### Finding the pressure for a target volume per atom in AlIr (CsCl type)

Calculations with PBE in GPAW are used to find a suitable pressure for AlIr (CsCl type). The target is a volume per atom of 13.304 Å³. The tolerance is 0.020 Å³. Calculations are restricted to the settings 0, 2, 4, 6 and 8 GPa.

At 2 GPa, the first run gives 13.620 Å³. The current value is too high. It is known that pressure lowers the volume per atom. The search therefore moves to 4 GPa, which gives 13.509 Å³. A linear estimate from the last two runs puts the target near 7.7 GPa. The closest setting that can be used is 8 GPa. It gives 13.300 Å³. The target of 13.304 Å³ is reached within the tolerance. The search stops after three runs.